Question: at which pressure does the lattice parameter c of HfTi3Si4 (Pmmm) reach 8.46 Å, within 0.01 Å? Calculations with r2SCAN in VASP are used to find out. Calculations are limited to 0, 2.5, 5 and 7.5 GPa.

First run at 0 GPa: 8.57 Å. Current value too high. As pressure usually shortens the lattice parameters, 2.5 GPa is the setting to try now. It gives 8.46 Å. That is within the tolerance of the target, so the search stops here.